Calculations with r2SCAN in VASP were used to find the pressure giving Ge5TeSe4 (C2/m) a lattice parameter c of 9.7943 Å, within 0.0060 Å. No runs were possible between or beyond the listed settings, which were 0, 0.5, 1, 1.5 and 2 GPa.

The run at 0 GPa came first and gave 9.8813 Å. The next setting, 0.5 GPa, was chosen on the side indicated by the fact that pressure usually shortens the lattice parameters, as the value so far was too high. It gave 9.8430 Å. The last two runs, joined by a straight line, met the target near 1.14 GPa. The next run used 1 GPa, as near as was available, and gave 9.8124 Å. From the last two runs, a linear estimate pointed to about 1.30 GPa. At 1.5 GPa, the nearest setting available, the result was 9.7834 Å. Results for 1 GPa and 1.5 GPa, neighbouring settings, fell on either side of 9.7943 Å, both outside the tolerance, so no setting was found. The result for 1.5 GPa, 9.7834 Å, was the closest. On a straight line between the two results the target would be reached at about 1.31 GPa.